Candidates: 14 films that contain oxygen. Wanted: an electron affinity of 4.2 eV, allowing 0.2 eV. Each is calculated in turn with PBE+D3(BJ) in SIESTA. The crystal structures used here come from relaxations done with PBEsol.

The candidates and their band gaps, known from earlier runs:

| candidate | crystal structure | film | band gap (eV) |
|---|---|---|---|
| SiGeN2O(100) | P2_1 | 9.6 Å | 2.867 |
| Si3GeO8(001) | Immm | 9.1 Å | 2.139 |
| ZnSnO3(001) | C2/m | 11.8 Å | 1.646 |
| SiO2(001) | P4_12_12 | 15.8 Å | 4.009 |
| LiAlO2(11-20) | R-3m | 5.6 Å | 3.551 |
| SnO2(0001) | P3_121 | 8.3 Å | 1.779 |
| GeSnO4(100) | Cmmm | 12.9 Å | 0.722 |
| GaInO3(10-10) | P6_3/mmc | 8.6 Å | 1.181 |
| GeO2(001) | P4_12_12 | 9.0 Å | 2.265 |
| La2S2O(010) | Pnma | 8.1 Å | 2.211 |
| Ba2CaB2O6(100) | C2/m | 4.2 Å | 2.528 |
| MgZn2CdO4(010) | Cm | 8.3 Å | 1.450 |
| Bi2SeO2(101) | I4/mmm | 7.4 Å | 1.745 |
| MgSn2O5(001) | Cmcm | 15.3 Å | 0.955 |

Earlier results for films that contain oxygen show that those with a larger band gap mostly have a smaller electron affinity. Used this to choose the next candidate.

1. The first crystal calculated is GaInO3(10-10), giving 4.8 eV.
2. The value is too high, so the next pick has a larger band gap. MgZn2CdO4(010), with 1.450 eV, gives 4.2 eV.

Match found: this is the crystal that was looked for. Search closed.